To find the biaxial strain in the (001) plane that brings the in-plane stress of MnCr2O4 (spinel) to 3.142 GPa (within 0.300 GPa), I ran a series of rigid-ion Morse calculations with LAMMPS. The settings available are -2, -1, +1 and +2 %. No other values can be run.

The first run, at -1 %, gives -1.785 GPa. The value so far is too low. Since more stretching needs more tensile stress, the next setting to try is +2 %, and that gives 3.179 GPa. That meets the target within the tolerance, and the search ends here. An interpolation between the runs puts exactly 3.142 GPa near +1.98 %.